### Searching films with (11-20) faces for a chosen ionisation energy

Here we look for a crystal with an ionisation energy of 6.78 eV, within 0.09 eV, among 14 films with (11-20) faces. One candidate at a time is calculated with r2SCAN using the unnamed plane-wave code.

Earlier calculations give the band gap of each candidate, listed in the table below.

| candidate | crystal structure | film | band gap (eV) |
|---|---|---|---|
| GaAlN2(11-20) | R3m | 4.7 Å | 1.8 |
| Si(11-20) | P6_3/mmc | 11.5 Å, H-capped | 1.4 |
| ZrGe2O6(11-20) | P-31m | 9.8 Å | 4.2 |
| Y2ZnNiO6(11-20) | R-3 | 8.1 Å | 0.7 |
| Mg2CdHgTe4(11-20) | P3m1 | 11.4 Å | 1.8 |
| AlGaPN(11-20) | R3m | 8.6 Å | 0.4 |
| Y2GaInN4(11-20) | R-3m | 5.0 Å | 0.3 |
| Cd2PCl(11-20) | R3m | 8.6 Å | 1.3 |
| AlInSbAs(11-20) | P3m1 | 13.0 Å | 1.1 |
| Si2GeSn(11-20) | R3m | 6.1 Å, H-capped | 1.6 |
| GaCdSbSe(11-20) | R3m | 6.5 Å | 1.2 |
| Al2PN(11-20) | P3m1 | 10.5 Å | 1.4 |
| NaCrS2(11-20) | R-3m | 7.1 Å | 0.6 |
| CsIBr2(11-20) | R-3m | 6.4 Å | 2.3 |

Among films with (11-20) faces, those with a larger band gap have mostly shown a higher ionisation energy in earlier results. That rule guides the choice here.

We begin with Al2PN(11-20). Its calculated ionisation energy is 5.17 eV. This is too low, so a crystal with a larger band gap is taken next: CsIBr2(11-20), with 2.3 eV. It gives 6.44 eV. Because the result is too low, we choose ZrGe2O6(11-20), whose band gap of 4.2 eV is larger. Its result is 7.85 eV. After three runs, it is time to take stock. The rule behind the search, together with the results we have, places the wanted band gap between 2.3 eV and 4.2 eV. No candidate that is still untried lies in that range. Of everything computed, CsIBr2(11-20) came nearest, at 6.44 eV.